# Locating a target Fermi velocity within a set of crystals of space group Cmmm

Calculations with VASP at the PBEsol level were carried out candidate by candidate to find which of 13 crystals of space group Cmmm has a Fermi velocity of 13.649 ×10⁵ m/s within 0.400 ×10⁵ m/s. From earlier calculations, the mean nearest-neighbour distance is available for all candidates. These values are listed below.

| candidate | mean nearest-neighbour distance (Å) |
|---|---|
| AlGe | 2.82 |
| Fe2CoNi | 2.47 |
| NbW3 | 2.73 |
| ZnAl | 2.64 |
| TaW3 | 2.73 |
| ZrTi2O | 2.13 |
| Co2NiRh | 2.52 |
| NbCr | 2.59 |
| VW3 | 2.65 |
| Ti2AlCu | 2.66 |
| NbRu | 2.64 |
| TiW | 2.71 |
| TaNbMo2 | 2.74 |

In earlier results for crystals of space group Cmmm, crystals with a larger mean nearest-neighbour distance mostly had a higher Fermi velocity as well, which guides the selection here.

We began with VW3, whose Fermi velocity comes out as 6.034 ×10⁵ m/s.

Since the result falls short of the target, we moved to a larger mean nearest-neighbour distance and calculated AlGe (2.82 Å), obtaining 13.791 ×10⁵ m/s.

This matches the target of 13.649 ×10⁵ m/s within the tolerance, so this crystal is the one in question.